# Finding the isotropic strain at which Ba (bcc) reaches the wanted volume per atom

We want to know at which isotropic strain the volume per atom of Ba (bcc) comes to 60.96 Å³, give or take 0.40 Å³. The calculations were done with PBEsol in the unnamed code. Keep in mind that we can run it at -2.5, -2, -1.5, -1, -0.5, 0, +0.5, +1, +1.5, +2, +2.5 and +3 %, and at no other setting.

The first run was at +3 %, with a result of 63.57 Å³. The value so far is too high. Since a stretched lattice has more volume per atom, the next setting belongs on the side that corrects this, so I tried +0.5 %, which gives 59.05 Å³. The linear estimate from the two latest runs is about +1.56 %. At +1.5 %, the nearest setting available, the result was 60.83 Å³. This result is close enough to 60.96 Å³, so no further runs are needed. The search took three runs in total.